The aim is to find which of 9 crystals of space group P1 that contain oxygen has a band gap of 0.8 eV, within 0.1 eV. The band gap is calculated with LDA in GPAW 26.7.0, one candidate at a time. The geometries of the crystals come from an earlier relaxation with r2SCAN.

The following table lists the candidates together with their known mean atomic mass.

\begin{tabular}{lr}
\hline
candidate & mean atomic mass (u) \\
\hline
MgZnCd2O4 & 47.3 \\
Na2H6SeSO10 & 16.2 \\
TiSiGeSnO8 & 32.9 \\
Mg3ZnCd4O8 & 44.7 \\
HfTiW2O8 & 60.2 \\
Ta3NbO10 & 56.8 \\
Zr3HfO8 & 48.3 \\
MgZnCdO3 & 41.7 \\
MgZn3Cd4O8 & 49.9 \\
\hline
\end{tabular}

The search is guided by a trend seen in earlier results for crystals of space group P1 that contain oxygen, where a higher mean atomic mass mostly comes with a smaller band gap. The first candidate is MgZnCd2O4, and its band gap comes out as 0.5 eV. To raise the value toward the target, we move to a lower mean atomic mass with Mg3ZnCd4O8, whose mean atomic mass is 44.7 u. Its result is 0.7 eV. This crystal is therefore the one that was looked for, and the search ends here.